### Share of Se replaced by Te required for a target ionisation energy in GeSe (single layer)

Goal: an ionisation energy of 4.256 eV for GeSe (single layer), within 0.010 eV, set by share of Se replaced by Te. All runs are PBE calculations in GPAW. Permitted settings for the runs are 0, 25, 50, 75 and 100 %. Intermediate values are not available.

Starting at 0 % gives 4.526 eV. The first run already used a setting at the end of the range, and its value came out too high. That leaves only the settings on one side of it, so the next run uses 50 %. It gives 4.342 eV. From a straight line through the last two points, the target lies near 73 %. At 75 %, the nearest setting, the result is 4.288 eV. A linear estimate from the last two runs puts the target at about 90 %. The run at 100 %, the closest setting, gives 4.228 eV. Look at 75 % and 100 %. No other setting lies between them. The target of 4.256 eV falls between their results. But both results miss the tolerance. So the search ends with 100 % as the closest, at 4.228 eV. Drawing a straight line between the two results gives about 88 %.